**Finding the biaxial strain in the (001) plane that gives MoSiC2 (P-4m2) a chosen density**

The aim here is to find the biaxial strain in the (001) plane at which the density of MoSiC2 (P-4m2) reaches 5.197 g/cm³, to within 0.007 g/cm³. This was done with calculations using PET-OMat-S in UPET 0.3.1. Because the available runs cover just 0, +1, +2 and +3 %, the question can only be answered to the resolution of these settings.

I started at 0 %, which gives 5.244 g/cm³.

It is known that stretching a crystal usually lowers its density. As the result up to this point was too high, this pointed towards +2 %, which gave 5.149 g/cm³.

The last two runs, joined by a straight line, point to about +1.0 %. At +1 %, the closest setting to that, the value is 5.193 g/cm³.

This is close enough to 5.197 g/cm³ to meet the tolerance, and so the search ended.

The runs are set out below in the order they were done.

| strain (%) | density (g/cm³) |
|---|---|
| 0 | 5.244 |
| 2 | 5.149 |
| 1 | 5.193 |